Tuning the density of Al3InN4 (Pm-3m) by pressure

The question considered here is the pressure at which Al3InN4 (Pm-3m) attains a density of 5.632 g/cm³, with a tolerance of 0.010 g/cm³. Calculations with PET-OMAD-S, carried out in UPET, are used to answer it. Calculations are available only at 0, 3, 6 and 9 GPa.

Initially, a run is made at 0 GPa. It returns 5.446 g/cm³. The value obtained so far is too low. Since pressure raises the density, the next setting is 6 GPa, which gives 5.575 g/cm³. On a linear estimate from the last two points, the target would be met at about 8.7 GPa. A run at 9 GPa, the nearest setting available, gives 5.637 g/cm³. This satisfies the tolerance. The search therefore ends, having required three runs in total.